WSnTe4 (Imma): vary share of Te replaced by Se until the volume per atom is 30.070 Å³ (tolerance 0.300 Å³). Calculated with PBEsol using GPAW. Runs are available only at 0, 25, 50, 75 and 100 %.

Start at 50 %. Result: 27.987 Å³. To see which way to go from a value that is too low, run at 75 %. It gives 27.196 Å³. Further from the target after the last step. Other side, at 0 %, gives 30.783 Å³. A line through the last two results gives about 15 %. Nearest setting is 25 %, result 30.127 Å³. That meets the tolerance. No further runs needed.

For reference, the runs in the order performed:

```json
[
  {"share replaced (%)": 50, "volume per atom (Å³)": 27.987},
  {"share replaced (%)": 75, "volume per atom (Å³)": 27.196},
  {"share replaced (%)": 0, "volume per atom (Å³)": 30.783},
  {"share replaced (%)": 25, "volume per atom (Å³)": 30.127}
]
```